**Locating a wanted ionisation energy among single layers**

The task is to find which of 12 single layers has an ionisation energy of 6.243 eV, to within 0.080 eV. Calculations with PBE0@PBE in GPAW give the ionisation energy of one candidate at a time. The structures we use had previously been relaxed with a different method, PBEsol.

The following table reports the band gap of each candidate as known from earlier calculations.

```
candidate    band gap (eV)
CaHI                  5.79
GeSn2S3               2.66
CaHCl                 5.92
BiSbS3                2.47
MoS2                  2.98
CaHBr                 6.23
TaNbSe2S2I4           2.91
HfPtSe4               1.29
WMoO4                 2.57
BaIF                  6.15
Sn3SO6                3.77
GeP                   2.97
```

Among single layers, a larger band gap mostly goes with a higher ionisation energy, as earlier results show. The search uses this to pick candidates. The first candidate is GeSn2S3, and its ionisation energy is 5.218 eV. Too low, so we pick a crystal with a larger band gap. The choice is Sn3SO6, at 3.77 eV, which gives 6.582 eV. A straight line through the last two results puts the target at a band gap of about 3.49 eV. Of the candidates left, MoS2 comes nearest with 2.98 eV, and it gives 6.440 eV. To bring the result down, the next candidate is TaNbSe2S2I4, whose band gap of 2.91 eV is smaller. It gives 5.779 eV. Since the value is too low, the search moves to GeP, whose band gap is larger at 2.97 eV. Its result is 6.217 eV. This meets the target of 6.243 eV, so this crystal is the one sought.